We search 12 crystals that contain silver for one with a density of 10.88 g/cm³ to within 0.40 g/cm³. Candidates are calculated one after another using LDA in GPAW. The following table gives the mean atomic mass, which is known for all candidates.

| candidate | mean atomic mass (u) |
|---|---|
| Cs2AgBiCl6 (Fm-3m) | 79.5 |
| TaAg (P4/nmm) | 144.4 |
| Na2Ag2SeS (P4mm) | 62.1 |
| AgPd (P4/mmm) | 107.1 |
| TiAgPt2 (P-6m2) | 136.5 |
| NaAg2SbS4 (I-42m) | 61.1 |
| Zn2AlAgSe4 (I-42m) | 72.7 |
| InAg3 (Cu3Au type) | 109.6 |
| InAgAuPd (F-43m) | 131.5 |
| CoAgO2 (R-3m) | 49.7 |
| NbCo2Ag (Heusler) | 79.7 |
| Cu4AgAuSn4 (Pm) | 103.4 |

Earlier results for crystals that contain silver show that those with a higher mean atomic mass mostly have a higher density. This tendency guides the choice among the candidates.

A first calculation for Zn2AlAgSe4 yields 5.39 g/cm³. The result lies below the target. Moving to a higher mean atomic mass, we calculate InAg3 (mean atomic mass 109.6 u) and find 10.68 g/cm³. The result for InAg3, 10.68 g/cm³, is within the tolerance, which completes the search after two runs.